# Finding the pressure that gives ScAlO3 (R3c) a chosen volume per atom

The volume per atom of ScAlO3 (R3c) should come to 9.79 Å³, within 0.02 Å³. The question is which pressure achieves this. Runs with AM05 in Quantum ESPRESSO are used to find out. The search is limited to 0, 2, 4 and 6 GPa. Runs cannot be made at any other setting.

First run: at 6 GPa, the value is 9.52 Å³. So far the result is too low. Since pressure lowers the volume per atom, the search moves to 4 GPa. That run gives 9.62 Å³. The last two runs suggest, on a straight line, a setting of about 0.6 GPa. The nearest available one is 0 GPa. At 0 GPa, the value is 9.83 Å³. Between 0 GPa and 4 GPa, the value passes the target. The run at 2 GPa splits that range. It yields 9.72 Å³. 0 GPa and 2 GPa are neighbouring settings. The target of 9.79 Å³ lies between their results. Neither result is within the tolerance. The closest is 0 GPa, at 9.83 Å³. A straight line between the two results reaches the target at about 0.7 GPa.